The question here was which of the 16 crystals that contain oxygen reaches a minimum direct gap of 3.40 eV to within 0.10 eV. I used vdW-DF-cx in SIESTA and calculated the candidates one after the other. For each candidate, the formation energy is known from earlier calculations, as shown in the following table.

```
candidate                  formation energy (eV/atom)
TiO2 (P4_2/nmc)                                −3.242
Y2O3 (Ia-3)                                    −3.925
La2SO2 (P-3m1)                                 −3.399
Y2O3 (C2/m)                                    −3.918
LiNbAlSbO6 (Pm)                                −2.492
LiLaSO (P4/nmm)                                −2.679
BaCaHf2O6 (Amm2)                               −3.678
YAlO3 (R-3c)                                   −3.698
SnO (Pbcm)                                     −1.364
NaLaZr2O6 (Amm2)                               −3.477
Ba2I2O (Ibam)                                  −2.680
ScInO3 (C2/m)                                  −2.669
Ba2ZrPbO6 (P4/mmm)                             −2.764
CsNbO3 (cubic perovskite)                      −2.606
Y2AsPO8 (I-4m2)                                −2.740
LiGaO2 (Cmmm)                                  −2.066
```

My choice was guided by a trend in earlier results for crystals that contain oxygen: those with a higher formation energy mostly have a smaller minimum direct gap.

I began the search with TiO2 and obtained 2.45 eV. To bring the result up, I went to Y2O3 (C2/m), which has a lower formation energy (−3.918 eV/atom). Its result was 4.22 eV. A straight line through the last two results puts the target at a formation energy of about −3.605 eV/atom. Of the candidates left, BaCaHf2O6 (−3.678 eV/atom) comes nearest, and it gave 3.98 eV. The straight line through the two most recent results meets the target at a formation energy of about −3.098 eV/atom. The nearest candidate still left was La2SO2 (−3.399 eV/atom), which gave 3.28 eV. Using the last two results for a linear estimate, I expected the target at a formation energy of about −3.447 eV/atom. Among the remaining crystals, NaLaZr2O6 with −3.477 eV/atom was the nearest, and its result was 3.38 eV. This crystal is the one I was looking for, so the search ended there.